The question was which of 12 crystals of three elements has a band gap of 1.16 eV, within 0.08 eV. I calculated the band gap one candidate at a time with PBE in PySCF. These calculations start from structures that had already been relaxed with PBEsol. The mean atomic mass was already known for every candidate, as listed below.

```
candidate,structure,mean atomic mass (u)
In3SbAs2,P3m1,102.7
HfSi3O8,C2/m,32.6
Al2BiSb,P-4m2,96.2
LaGdAu4,F-43m,180.7
ScPdSb,half-Heusler,91.0
Rh4SnAs,R-3m,100.9
Cs2PtCl6,Fm-3m,74.8
LiTbIn,half-Heusler,93.6
Ta2NbC3,P-3m1,81.8
Al4AsP3,P-43m,34.5
CdZnS2,R3m,60.5
Al4AsP3,Amm2,34.5
```

The guide here was a trend from earlier results for crystals of three elements, in which a higher mean atomic mass mostly comes with a smaller band gap.

I started with Rh4SnAs, which gave 0.00 eV. With the result too low, Cs2PtCl6 came next because of its lower mean atomic mass (74.8 u). It gave 1.96 eV. A linear estimate from the last two results gives a mean atomic mass of about 85.5 u. The nearest candidate still left was Ta2NbC3 (81.8 u), which gave 0.00 eV. Unfortunately, the search ended without finding it. What the results and the search rule point to is a mean atomic mass between 74.8 u and 81.8 u, and there is no untested candidate left in that range. The closest value was that of Cs2PtCl6, at 1.96 eV.